This search looks for the biaxial strain in the (0001) plane that brings the density of Bi4Te3S3 (R3m) to 7.54 g/cm³, within 0.02 g/cm³, using PET-OMat-S+D3(BJ) in UPET. The settings open to us are limited to -3, -1.5, 0, +1.5 and +3 %.

Run one is at 0 % and gives 7.46 g/cm³.
Current result too low, and stretching a crystal usually lowers its density, so the search moves to −1.5 %. Result: 7.54 g/cm³.
Target reached within the tolerance after two runs, so no further runs are needed.